The question here is which biaxial strain in the (100) plane gives Hf2Nb3 (Fmmm) a density of 11.022 g/cm³, within 0.008 g/cm³, and we settled it with PBEsol calculations in CP2K. The available runs are restricted to -0.75, 0, +0.75 and +1.5 %, and intermediate settings were not computed.

A first calculation at −0.75 % yields 11.129 g/cm³. Given that stretching a crystal usually lowers its density, a value that is too high points toward 0 %, and the run there gave 11.075 g/cm³. A straight line through the last two runs reaches the target at about +0.74 %. The nearest available setting is +0.75 %, which gives 11.019 g/cm³. With this the target of 11.022 g/cm³ is met within the tolerance, and the search is complete.